# Tuning the strain normal to the plane of Si5Ge2Sn (P3m1) by means of the biaxial strain in the (0001) plane

This workflow searches for the biaxial strain in the (0001) plane that brings the strain normal to the plane of Si5Ge2Sn (P3m1) to 0.8 % (tolerance 0.1 %). Each run is a rev-vdW-DF2 calculation in CP2K 2026.2. No intermediate settings are available, as runs are limited to -1.6, -0.8, +0.8 and +1.6 %.

A first calculation at -0.8 % returns 0.4 %.

At this point the result is too low. It is known that a crystal that is stretched in a plane usually gets thinner across it, so the search moves to -1.6 %, obtaining 0.8 %.

As this falls within the tolerance, the search is complete after two runs.